The goal is to find the strain along [110] under uniaxial stress that brings the uniaxial stress of CdTe (zinc blende) to 0.3 GPa, with a tolerance of 0.1 GPa. Each run is an MS2 calculation in VASP. Keep in mind that runs exist for -1.6, -0.8, +0.8 and +1.6 % only.

The first run, at -1.6 %, gives -0.6 GPa.

At this point the result is too low, and more stretching needs more tensile stress. The search therefore continues with +0.8 %, which yields 0.3 GPa. The result is within the tolerance, and the search is finished after two runs.